Determination of the pressure at which In3Cu5O4 (Cm) attains a prescribed lattice parameter a

The task is to find the pressure at which the lattice parameter a of In3Cu5O4 (Cm) reaches 5.929 Å, within 0.020 Å. This is answered by calculations with PBE in VASP. Calculations can be carried out only at the following settings: 0, 2.5, 5 and 7.5 GPa.

A first run is made at 0 GPa. It gives 6.051 Å.

It is known that pressure usually shortens the lattice parameters. As the value so far is too high, the next setting lies on the side this indicates, and the run at 2.5 GPa gives 5.962 Å.

The direction was correct but the step was insufficient. At 5 GPa, further along, the result is 5.880 Å.

Since 2.5 GPa and 5 GPa are adjacent settings whose results enclose the target of 5.929 Å, and neither lies within the tolerance, no suitable setting exists. The best available is 2.5 GPa, giving 5.962 Å. A linear estimate between the two results puts the target at about 3.5 GPa.